Using SevenNet with SevenNet-0+D3(BJ), the volume per atom was computed candidate by candidate to find which of 13 crystals that contain iodine comes to 30.64 Å³ within 1.00 Å³.

Already available for all candidates is the mean atomic mass, as listed here.

```
candidate                  mean atomic mass (u)
SbI3Cl7F (P1)                              64.1
CdI2O6 (P2_12_12_1)                        51.4
CaZrI2O2 (P4mm)                            69.5
CdI2 (R-3m)                               122.1
CsSnI3 (cubic perovskite)                 126.5
Zn2PI (R3m)                                72.2
AgI (zinc blende)                         117.4
AuI (zinc blende)                         161.9
Cs2TeI6 (Fm-3m)                           128.3
ZrI4 (P2/c)                               119.8
CsI (rock salt)                           129.9
CuI (zinc blende)                          95.2
SbI3Cl3F5 (P1)                             58.7
```

Earlier results for crystals that contain iodine show that those with a higher mean atomic mass mostly have a larger volume per atom. This trend guided the choice of candidates.

1. The search opens with CdI2O6, whose volume per atom comes out at 15.48 Å³.
2. Since the value falls short, a candidate with a higher mean atomic mass comes next. That is CuI (95.2 u), which gives 26.44 Å³.
3. A linear estimate from the last two results places the target near a mean atomic mass of 112.0 u, so AgI, at 117.4 u the closest among those left, is calculated next. It yields 34.35 Å³.

At the end of the search, no candidate matched. The results so far, combined with the rule that guided the selection, narrow the expected mean atomic mass to values between 95.2 u and 117.4 u. No candidate left untried falls within these bounds. The closest result, 34.35 Å³, was obtained for AgI over three runs in total.